Finding the biaxial strain in the (001) plane that gives ZrSi2Ge3N8 (C2) a chosen strain normal to the plane

Using PBEsol in Quantum ESPRESSO 7.5, we look for the biaxial strain in the (001) plane that brings the strain normal to the plane of ZrSi2Ge3N8 (C2) to -1.7 %, with a tolerance of 0.2 %. The available settings are limited to -3, -1.5, +1.5 and +3 %.

Our first try is at -1.5 %, which gives 0.9 %.

Our current value is too high, and a crystal that is stretched in a plane usually gets thinner across it. The search therefore moves to +3 %, which gives -1.8 %. This is close enough to the target, and no further runs are needed.